Here the question is which of 10 crystals of three elements reaches a refractive index of 1.608, within 0.050. We answer it by calculating one candidate after another with PBEsol in Quantum ESPRESSO 7.5.

The following table reports the band gap of each candidate as known from earlier calculations.

```
candidate         structure  band gap (eV)
CsNa3F4               Pm-3m            3.6
SiSnC2                P-4m2            1.0
GaBN2                   R3m            2.8
CsPbF3                  R3c            3.3
Ba3PbSe4              Pm-3m            1.6
ZrCoBi         half-Heusler            1.0
LiH2N                   I-4            3.3
NaSbO3                 Pnma            1.4
KHCl2                I4/mcm            5.5
SrHfO3     cubic perovskite            3.7
```

For crystals of three elements, earlier results link a larger band gap to a lower refractive index in most cases, and the search relies on this link. We begin with GaBN2 and obtain 2.338. Since the value is too high, the search moves to SrHfO3, whose band gap is larger at 3.7 eV. Its result is 2.088. The linear estimate from the two latest results points to a band gap near 5.4 eV. The closest remaining candidate is KHCl2, at 5.5 eV, which yields 1.616. This crystal is the one the search looks for, so the search ends.